## Locating a crystal with a chosen density among crystals of space group R3 that contain sulfur

Using LDA in VASP, we went through 8 crystals of space group R3 that contain sulfur one candidate at a time, looking for one with a density of 3.7 g/cm³, within 0.1 g/cm³. For guidance we list the known mean atomic mass of each candidate:

| candidate | mean atomic mass (u) |
|---|---|
| Li2NbOsS6 | 48.9 |
| Al2GaInS6 | 43.1 |
| Mg5ZnS6 | 31.6 |
| ScAlGa2S6 | 40.4 |
| AlGa2InS6 | 47.4 |
| LuAlGa2S6 | 53.4 |
| Al3GaS6 | 34.3 |
| Li7TaS6 | 30.1 |

Among crystals of space group R3 that contain sulfur, a higher mean atomic mass has mostly gone together with a higher density in earlier results. This trend guides which candidate we try next.

First in line is Li2NbOsS6. Its density is 4.8 g/cm³.

The value lies above the target, so we move to Al3GaS6, whose lower mean atomic mass of 34.3 u should help. It gives 3.4 g/cm³.

Being below the target, this calls for a candidate with a higher mean atomic mass. ScAlGa2S6, at 40.4 u, gives 3.7 g/cm³.

This is close enough to 3.7 g/cm³ to satisfy the tolerance, and we take this crystal as the result.